**LiAlH4 (P-43m): thickness of a film with (110) faces required for a target electron affinity**

Search over the thickness of a film with (110) faces for LiAlH4 (P-43m), target electron affinity 3.43 eV, tolerance 0.01 eV. Method PBEsol, program GPAW. The calculations can be done at 5.7, 8.5, 11.3 and 14.2 Å and at no other settings.

The first calculation, at 14.2 Å, yields 3.45 eV. The starting setting was the end of the available range, and its value was too high. The search can move in one direction only. Next: 11.3 Å, giving 3.43 eV. The target was 3.43 eV, and this result is within tolerance. Done.